Among 10 crystals of space group R3m, one with a maximum zone-centre phonon frequency without LO shift of 726.8 cm⁻¹, within 20.0 cm⁻¹, is sought. Calculations with MACE-MPA-0 in MACE are run one candidate at a time. The candidates and their known mean atomic masses are listed below.

| candidate | mean atomic mass (u) |
|---|---|
| YSc3AlN5 | 32.1 |
| MgCd4O5 | 55.4 |
| GeSnTeSe | 99.5 |
| In3B2Sb4P | 88.4 |
| AlBN2 | 16.5 |
| TiWC | 81.2 |
| GaIn4As2P3 | 77.2 |
| Al4Ag3 | 61.6 |
| GaAsO3 | 38.5 |
| Al3NiAg | 49.5 |

Among crystals of space group R3m, a higher mean atomic mass mostly goes with a lower maximum zone-centre phonon frequency without LO shift. This follows from earlier results and guides the search. For AlBN2, the first candidate, the calculated maximum zone-centre phonon frequency without LO shift is 963.1 cm⁻¹. Too high. A crystal with a higher mean atomic mass is next. GaAsO3 has 38.5 u and gives 713.0 cm⁻¹. This crystal is the one we looked for. The search ends here.